We searched for the biaxial strain in the (0001) plane that brought the volume per atom of Mg2ZnO3 (P-3m1) to 9.59 Å³, within 0.03 Å³, using LDA calculations in CP2K 2026.2. Runs could be carried out only at -2.4, -1.2, 0, +1.2 and +2.4 %.

A first run was made at −1.2 %. It gave 9.16 Å³. Because stretching a crystal usually gives it more volume, a value that was too low pointed towards 0 %. The run at 0 % gave 9.32 Å³. Drawing a straight line through the last two results gave about +2.0 % for the target. The run at +2.4 %, the nearest possible setting, gave 9.65 Å³. Since the target fell between the values at 0 % and +2.4 %, we chose +1.2 %, which lies between them, and obtained 9.49 Å³. No setting met the requirement. The neighbouring settings +1.2 % and +2.4 % gave results on either side of 9.59 Å³, and both were outside the tolerance. +2.4 % came closest, at 9.65 Å³, and linear interpolation placed the target at roughly +1.9 %.